Finding the biaxial strain in the (001) plane at which Ba2HfTiO6 (Pmm2) reaches a given volume per atom

Which biaxial strain in the (001) plane gives Ba2HfTiO6 (Pmm2) a volume per atom of 13.73 Å³, to within 0.03 Å³? Calculations with r2SCAN in VASP are used to find out. Consider only -1.2, 0, +1.2 and +2.4 %, since runs at any other setting are not possible here.

We begin at +2.4 % and obtain 14.19 Å³.

The value so far is too high. Since stretching a crystal usually gives it more volume, the next setting is 0 %. It gives 13.74 Å³. The tolerance is satisfied, and the search is complete.